Reaching a target band gap in ZrHf2S6 (R-3) by adjusting the biaxial strain in the (0001) plane

The question is at which biaxial strain in the (0001) plane the band gap of ZrHf2S6 (R-3) reaches 1.64 eV, within 0.01 eV. Calculations with HSE06@PBE in GPAW are used to answer it. The atomic positions and cell shapes had been optimised with PBE+D3(BJ) in advance. Calculations are available only at -1, 0, +1 and +2 %.

Starting at +2 %, the calculation returns 1.86 eV. The opening run, at an outermost setting, returned a value above the target. All remaining candidates lie on one side of it. The search continues with +1 %, which gives 1.79 eV. A linear estimate based on the two most recent runs gives about −1.1 %. The nearest setting available is −1 %, and the result there is 1.64 eV. This meets the target of 1.64 eV within the tolerance. Three runs were needed in total.

The following table summarizes every run in chronological order.

| strain (%) | band gap (eV) |
|---|---|
| 2 | 1.86 |
| 1 | 1.79 |
| −1 | 1.64 |